The question here is what strain along [100] under uniaxial stress brings the density of PdPtSi (Amm2) to 12.38 g/cm³, to within 0.01 g/cm³. Calculations with PET-OMat-S in UPET answer it. Calculations were possible at -1.5, 0, +1.5 and +3 %, and at no other settings.

Starting at 0 % gives 12.48 g/cm³.

The value so far is too high. Since stretching a crystal usually lowers its density, the next run goes to +3 %, which gives 12.38 g/cm³. This one is inside the tolerance, and the search ends with two runs.